This search looks for the pressure that brings the lattice parameter b of PH20C20S12O4F6 (P-1) to 8.52 Å, with a tolerance of 0.05 Å, using HSE06+D3(BJ) calculations run in the unnamed code. The available settings for this search are 0, 1.5, 3 and 6 GPa, so the answer has to be taken from these alone.

At 0 GPa, the starting point, the result is 8.90 Å. With the value too high, the choice of the next setting follows from the fact that pressure usually shortens the lattice parameters. Accordingly, 3 GPa is tried next, and it yields 8.25 Å. A straight line through the last two runs reaches the target at about 1.8 GPa. The nearest available setting is 1.5 GPa, which gives 8.52 Å. The search is therefore complete after three runs.